Finding a crystal with a given maximum atomic spin moment among crystals of space group Cmmm that contain platinum

Using FLEUR with PBE, we calculate the maximum atomic spin moment of 12 crystals of space group Cmmm that contain platinum one at a time, until one reaches 1.8 μB within 0.1 μB.

Earlier calculations give the density of states near the Fermi level of each candidate, listed below.

| candidate | DOS within 0.2 eV of the Fermi level (states/eV per atom) |
|---|---|
| Co2NiPt | 1.13 |
| Co2PdPt | 1.18 |
| Fe2NiPt | 0.64 |
| MnPtO4 | 0.31 |
| Fe2Ni3Pt3 | 0.80 |
| Fe4Co3Pt | 0.97 |
| MnFe6Pt | 1.00 |
| FeNiPdPt | 1.02 |
| Ni3Pt | 1.61 |
| Fe5Pt3 | 0.89 |
| Fe7Pt | 0.92 |
| Fe4PdPt3 | 0.66 |

The choice is guided by earlier results for crystals of space group Cmmm that contain platinum: where the density of states near the Fermi level is higher, the maximum atomic spin moment is mostly smaller.

Starting from Fe7Pt, the calculated maximum atomic spin moment is 2.7 μB. With the result too high, we turn to Co2NiPt, which has a higher density of states near the Fermi level (1.13 states/eV per atom). Result: 1.8 μB. The search is therefore over: this crystal meets 1.8 μB.